**Screening crystals of space group P-3m1 for a wanted effective electron mass**

Target: an effective electron mass of 0.402 mₑ, within 0.020 mₑ, for one of 9 crystals of space group P-3m1. Calculations are done one at a time with r2SCAN in VASP. Listed here: band gap for every candidate, taken from earlier calculations.

| candidate | band gap (eV) |
|---|---|
| Hf2SeN2 | 0.92 |
| Cs3Sr2PbCl9 | 4.99 |
| Ba3HfSn2O9 | 3.35 |
| NaAg3C2O6 | 1.14 |
| NaLiSe2 | 0.67 |
| KTlI2 | 3.42 |
| Hf3SnPb2O9 | 2.59 |
| MgSc2HfO6 | 3.52 |
| LaYAu2O4 | 3.12 |

For crystals of space group P-3m1, earlier results link a larger band gap with a larger effective electron mass in most cases. Candidates are picked with this in mind.

1. The first calculation, for Ba3HfSn2O9, gives 0.316 mₑ.
2. The result is below target. Next comes MgSc2HfO6, whose band gap is larger at 3.52 eV, and it gives 0.965 mₑ.
3. Since the value is too high, a crystal with a smaller band gap is chosen next. This is KTlI2, with 3.42 eV, and it gives 0.390 mₑ.

This is the crystal that was looked for, so the search stops here.